Search for the pressure that gives YAlO3 (R-3) the wanted density

At which pressure does the density of YAlO3 (R-3) reach 4.97 g/cm³, within 0.01 g/cm³? This was determined with PBEsol calculations in VASP 6.6.1. Runs are restricted to 0, 2, 4 and 8 GPa.

Starting at 0 GPa, the calculation yields 4.86 g/cm³.

Given that pressure raises the density, and that the value so far is too low, the next setting is 4 GPa. It gives 4.97 g/cm³. The result meets the target of 4.97 g/cm³ within the tolerance, which ends the search.